For a set of 13 crystals of three elements, the task is to find one with a net spin moment per atom of 1.23 μB, within 0.04 μB. Candidates are calculated one by one with PBE in the unnamed plane-wave code.

Earlier calculations give the following values of mean nearest-neighbour distance for the candidates.

```
candidate,structure,mean nearest-neighbour distance (Å)
Mn4SiGe3,R3,2.39
TaVO4,P-4m2,1.99
CrAgS2,R3m,2.41
Co2SiGe,P4/mmm,2.48
MnCdTe2,R3m,2.77
Cr2Fe2Ni,Fmm2,2.44
MgCuO2,Pmn2_1,1.97
Ti4Co3Ni,Im-3m,2.59
Nb3V2N5,C2/m,2.11
KFe2As2,I4/mmm,2.55
CaNi3C,Pm-3m,2.14
Cu4P2O9,P-1,1.68
Pt3RhO8,P2/m,2.01
```

The next candidate was chosen using a trend from earlier results for crystals of three elements: a larger mean nearest-neighbour distance mostly goes with a larger net spin moment per atom.

1. The first candidate is Cu4P2O9, and its net spin moment per atom comes out as 0.13 μB.
2. Because this is too low, we move to a larger mean nearest-neighbour distance and calculate KFe2As2, whose mean nearest-neighbour distance is 2.55 Å. This gives 0.32 μB.
3. The result is below the target, so we choose a crystal with a larger mean nearest-neighbour distance, namely MnCdTe2 (2.77 Å). It gives 1.25 μB.

This is within the tolerance, and the search ended after three runs with this crystal.